Target: a density of 9.126 g/cm³ for WP2 (Cmc2_1), within 0.030 g/cm³, set by biaxial strain in the (001) plane. Runs use HSE06 in the unnamed code. The accessible settings are limited to -2, -1, 0, +1 and +2 %.

First run: 0 %, with 9.364 g/cm³.

The current value is too high. It is known that stretching a crystal usually lowers its density, so the search moves to +2 % and obtains 9.114 g/cm³.

The target 9.126 g/cm³ is met within the tolerance, which ends the search after two runs.